Among 13 calcium vacancies, we seek one with a defect formation energy of 7.64 eV within 0.30 eV. The defect formation energy is calculated for one candidate at a time with r2SCAN in VASP.

The following table gives the outward shift of the neighbours of the candidates, taken from previous calculations.

```json
[
  {"candidate": "Ca2BrN", "crystal structure": "R-3m", "defect": "Ca vacancy, cell of 27 atoms", "mean outward shift of neighbours (Å)": 0.2},
  {"candidate": "CsCaH3", "crystal structure": "cubic perovskite", "defect": "Ca vacancy, cell of 39 atoms", "mean outward shift of neighbours (Å)": 0.1},
  {"candidate": "CaCo2P2", "crystal structure": "I4/mmm", "defect": "Ca vacancy, cell of 24 atoms", "mean outward shift of neighbours (Å)": 0.0},
  {"candidate": "Ca4Sb2O", "crystal structure": "I4/mmm", "defect": "Ca vacancy (10-fold site), cell of 34 atoms", "mean outward shift of neighbours (Å)": 0.3},
  {"candidate": "CaCd3O4", "crystal structure": "P4/mmm", "defect": "Ca vacancy, cell of 31 atoms", "mean outward shift of neighbours (Å)": 0.1},
  {"candidate": "CaB6", "crystal structure": "Pm-3m", "defect": "Ca vacancy, cell of 55 atoms", "mean outward shift of neighbours (Å)": 0.0},
  {"candidate": "Ca3LaSi8", "crystal structure": "P-4m2", "defect": "Ca vacancy (site 2 of 2), cell of 23 atoms", "mean outward shift of neighbours (Å)": 0.0},
  {"candidate": "CaPb3", "crystal structure": "Cu3Au type", "defect": "Ca vacancy, cell of 31 atoms", "mean outward shift of neighbours (Å)": -0.1},
  {"candidate": "CaLi2SiO4", "crystal structure": "I-42m", "defect": "Ca vacancy, cell of 31 atoms", "mean outward shift of neighbours (Å)": 0.1},
  {"candidate": "CaSi2", "crystal structure": "R-3m", "defect": "Ca vacancy, cell of 23 atoms", "mean outward shift of neighbours (Å)": 0.0},
  {"candidate": "Ca6SiBiN2", "crystal structure": "Fm-3m", "defect": "Ca vacancy, cell of 39 atoms", "mean outward shift of neighbours (Å)": 0.1},
  {"candidate": "CaN2", "crystal structure": "I4/mmm", "defect": "Ca vacancy, cell of 23 atoms", "mean outward shift of neighbours (Å)": 0.0},
  {"candidate": "CaCuP", "crystal structure": "P6_3/mmc", "defect": "Ca vacancy, cell of 23 atoms", "mean outward shift of neighbours (Å)": 0.0}
]
```

Earlier results for calcium vacancies show that those with a larger outward shift of the neighbours mostly also have a higher defect formation energy. This tendency guides the choice of candidates. We begin with the Ca vacancy in CaCuP, for which the defect formation energy comes out as 3.66 eV. This result is too low, so a crystal with a larger outward shift of the neighbours is chosen next: the Ca vacancy in CsCaH3, with an outward shift of the neighbours of 0.1 Å. It gives 7.67 eV. Accordingly, this is the crystal in question, and the search ends here.